Searching among crystals that contain tin for a target effective electron mass

Which of these 11 crystals that contain tin has an effective electron mass of 0.28 mₑ, within 0.02 mₑ? We calculate the effective electron mass with RPBE in SIESTA, one candidate at a time.

The table below lists the band gap of each candidate, taken from earlier calculations.

| candidate | structure | band gap (eV) |
|---|---|---|
| HfTi2SnO8 | Imm2 | 1.6 |
| ZrSnPb2O6 | P4mm | 2.3 |
| ZnCd3Sn2Se5S | P3m1 | 0.6 |
| Hf2Sn3O10 | R-3m | 0.7 |
| Si2SnO6 | C2 | 3.0 |
| HfSiSnO6 | P2 | 3.2 |
| NaSnP | P6_3mc | 0.6 |
| Cd3SnSe2S2 | P3m1 | 1.0 |
| WSnO5 | Pm | 0.8 |
| TiSi2SnO8 | Pmmm | 1.2 |
| ZrTiSn2O6 | Amm2 | 1.7 |

The search is guided by a trend seen in earlier results for crystals that contain tin, where a larger band gap mostly goes with a larger effective electron mass.

The first candidate is Si2SnO6, and its effective electron mass comes out as 0.70 mₑ.

Too high. We therefore choose HfTi2SnO8, with a smaller band gap of 1.6 eV, and obtain 0.71 mₑ.

The result for HfTi2SnO8 moved away from the target, against the rule of thumb. So band gap is not all that counts, and we carry on with the search. To bring the result down, we pick a crystal with a smaller band gap, namely ZnCd3Sn2Se5S at 0.6 eV. The calculation gives 0.25 mₑ.

Drawing a straight line through the two latest results, we expect the target at a band gap of about 0.7 eV. We take Hf2Sn3O10, at 0.7 eV, and obtain 0.29 mₑ.

That is within the tolerance, so this crystal is the one we wanted.